Search among crystals that contain phosphorus for a target minimum direct gap

Which of 12 crystals that contain phosphorus has a minimum direct gap of 1.5 eV, within 0.1 eV? The minimum direct gap is calculated with PBEsol in VASP 6.6.1, one candidate at a time. Earlier calculations give the formation energy of each candidate:

| candidate | formation energy (eV/atom) |
|---|---|
| B7Sb4P3 (R3m) | 0.18 |
| Si2P2O (Cmc2_1) | -0.81 |
| BPO4 (I-4) | -2.42 |
| Al2GaIn3P6 (P3m1) | -0.33 |
| Al4GaInP6 (C222) | -0.48 |
| Cs2Zr2Au2PN3 (Fmm2) | -0.55 |
| Ga3B2P5 (R3m) | -0.18 |
| Mg3AsP (Cmme) | -0.46 |
| GaBPN (Pmc2_1) | -0.38 |
| AlIn2AsP2 (I-4m2) | -0.30 |
| CsMg4As2P (P4/mmm) | -0.66 |
| AlGa6As4P3 (R3m) | -0.36 |

For crystals that contain phosphorus, earlier results link a higher formation energy to a smaller minimum direct gap in most cases. Candidates are chosen with this in mind.

The first candidate is Cs2Zr2Au2PN3. Its minimum direct gap comes out as 0.7 eV. Too low. A crystal with a lower formation energy is chosen, Si2P2O (-0.81 eV/atom), and gives 1.5 eV. The search ends with this crystal.